Searching point defects in crystals that contain bromine for a given defect formation energy

Which crystal, of 10 point defects in crystals that contain bromine, reaches a defect formation energy of 3.99 eV, within 0.20 eV? Candidates are calculated singly with MACE-MPA-0 in MACE.

Below is the outward shift of the neighbours for each candidate, as found in earlier calculations.

```
candidate	crystal structure	defect	mean outward shift of neighbours (Å)
Cs2Rb2BrCl3	Pmm2	Cs vacancy (site 2 of 2), +0.8% biaxial strain in the (100) plane, cell of 31 atoms	-0.02
Cu3AgBr4	P-42m	Ag vacancy, −2% biaxial strain in the (001) plane, cell of 31 atoms	-0.16
CsPbBr3	I4/mcm	Cs vacancy, cell of 29 atoms	0.22
Ag3IBr2	P-3m1	Ag vacancy (next to 6 Br), cell of 23 atoms	0.08
CaBr2	P4_2/mnm	Ca vacancy, cell of 23 atoms	0.09
K2PtBr4	P4/mmm	Pt vacancy, +2.4% biaxial strain in the (001) plane, cell of 27 atoms	0.60
SrCaPBr	P4/mmm	Ca-on-Sr antisite, cell of 32 atoms	-0.06
Cu6As2P3Br3	R3	As vacancy (site 1 of 2), cell of 27 atoms	-0.47
Na4BrCl3	Immm	Cl vacancy (site 1 of 2), −0.75% biaxial strain in the (100) plane, cell of 31 atoms	0.12
CsAuBr3	I4/mmm	Cs vacancy, cell of 29 atoms	0.07
```

The choice is guided by earlier results for point defects in crystals that contain bromine: where the outward shift of the neighbours is larger, the defect formation energy is mostly higher as well.

First: the Cl vacancy in Na4BrCl3. Result: 3.71 eV. Below the target. The Cs vacancy in CsPbBr3 has a larger outward shift of the neighbours, 0.22 Å, and gives 3.79 eV. That matches 3.99 eV within the tolerance. The search stops after two runs.